Setting the uniaxial stress of MgZn3O4 (P-43m) through the choice of strain along [001] under uniaxial stress

Task: find the strain along [001] under uniaxial stress at which MgZn3O4 (P-43m) has a uniaxial stress of 0.826 GPa ± 0.200 GPa, using PBE in VASP. Runs can be done only at -3, -1.5, +1.5 and +3 %.

The first run, at +3 %, gives 2.009 GPa.

So far the result is too high, and more stretching needs more tensile stress. The search therefore moves to -1.5 % and obtains -0.818 GPa.

A straight line through the last two results points to roughly +1.1 %. We take +1.5 %, the nearest setting available, and get 0.938 GPa.

The result is close enough to 0.826 GPa, and the search ends here.